At which pressure does the band gap of KBrO3 (R3m) reach 2.857 eV, within 0.030 eV? PBEsol calculations in VASP 6.6.1 are used to find out. Runs are available only at 0, 1.5, 3 and 4.5 GPa.

The search starts at 0 GPa, where the value is 3.511 eV. With the first run at an end of the range and its result too high, the remaining candidates lie on one side. 1.5 GPa is run next and gives 3.247 eV. The step helped but did not suffice. At 3 GPa, further along, the result is 3.044 eV. A linear estimate from the last two runs puts the target near 4.4 GPa. The closest setting available is 4.5 GPa, and it yields 2.872 eV. This is within the tolerance, and the search ends.